Aim: find the biaxial strain in the (001) plane at which SiGe3 (P-4m2) has a density of 4.51 g/cm³, within 0.02 g/cm³. Calculations with vdW-DF-cx in VASP. Runs can be set up at -3, -1.5, 0, +1.5 and +3 %. Intermediate settings are not possible.

Initial setting +1.5 %. Result: 4.44 g/cm³. With the value too low, -1.5 % is taken next, since stretching a crystal usually lowers its density. Obtained: 4.60 g/cm³. A linear estimate gives about +0.2 %. Run at 0 %, nearest possible: 4.52 g/cm³. The target was 4.51 g/cm³, and this result is within tolerance. Done.